## Among crystals that contain hafnium, a crystal with a given maximum zone-centre phonon frequency without LO shift

Among 13 crystals that contain hafnium, the aim is to find one with a maximum zone-centre phonon frequency without LO shift of 250 cm⁻¹, within 20 cm⁻¹, by calculating the maximum zone-centre phonon frequency without LO shift with r2SCAN in the unnamed plane-wave code for one candidate after another. The table below lists the mean atomic mass, already known, for each candidate.

| candidate | structure | mean atomic mass (u) |
|---|---|---|
| ZrHfCO | P4/mmm | 74.4 |
| HfSe2 | I-42d | 112.1 |
| HfAl2W3C2 | P3m1 | 101.0 |
| Zr3HfN4 | P4/mmm | 63.5 |
| ZrHfO4 | I-4m2 | 55.6 |
| Ba2SrHf3O9 | P4/mmm | 69.4 |
| HfTa3C4 | I4/mmm | 96.2 |
| HfSiO4 | P-6m2 | 45.1 |
| HfGeSe4 | I4_1/a | 94.5 |
| HfTiO4 | P4/mmm | 48.4 |
| HfIr3 | Cu3Au type | 188.8 |
| Hf2TiC2N | P3m1 | 73.8 |
| Zr3HfN4 | P-6m2 | 63.5 |

Earlier results for crystals that contain hafnium show that those with a higher mean atomic mass mostly have a lower maximum zone-centre phonon frequency without LO shift, which guides the choice among these candidates. To begin with, ZrHfCO is calculated and yields 537 cm⁻¹. Since the result is too high, the next candidate has a higher mean atomic mass. This is HfAl2W3C2, at 101.0 u, and it gives 678 cm⁻¹. Here the rule of thumb fails: HfAl2W3C2 moved the result away from the target, and the mean atomic mass is clearly not all that counts. The search proceeds. With the result above the target, HfIr3 is chosen for its higher mean atomic mass of 188.8 u. It gives 175 cm⁻¹. That is too low, so a crystal with a lower mean atomic mass comes next: HfSe2, whose mean atomic mass is 112.1 u. It gives 241 cm⁻¹. Since this is within the tolerance of the target value, this crystal is the one that was looked for, found after four runs.